The question addressed here is what pressure gives Zn4TeS3 (Cm) a band gap of 1.006 eV, within 0.010 eV. It is answered by a sequence of PBE+D3(BJ) calculations in Quantum ESPRESSO 7.5. Relaxation of the crystal structures had been carried out beforehand with PBE. Calculations are available only at the following settings: 0, 2, 4, 6 and 8 GPa.

The search begins at 0 GPa, where the result is 0.803 eV. At the extreme setting used first, the value was too low. This leaves only the settings on one side to be tried. The run at 4 GPa gives 0.945 eV.

A linear estimate based on the last two results places the target near 5.7 GPa. The closest setting that can be used is 6 GPa, and it yields 1.005 eV. This is close enough to the target of 1.006 eV to satisfy the tolerance. The search therefore ends, having required three runs.